### Finding the biaxial strain in the (0001) plane at which B2PN (R3m) reaches a target strain normal to the plane

The aim is to find the biaxial strain in the (0001) plane at which the strain normal to the plane of B2PN (R3m) equals 0.6 % to within 0.1 %. I use LDA calculations carried out with SIESTA 5.4.2. I could only run calculations at -2, -1, +1 and +2 %, so the answer is restricted to these settings.

I start at +2 % and obtain -0.5 %. At this point my result was too low. It is known that a crystal that is stretched in a plane usually gets thinner across it, so the next setting I chose was -1 %, and it yielded 0.3 %. The last two runs, joined by a straight line, put the target at roughly -2.1 %. At -2 %, the nearest available setting, I find 0.6 %. The result agrees with 0.6 % within the tolerance, which concluded the search. In total I made three runs.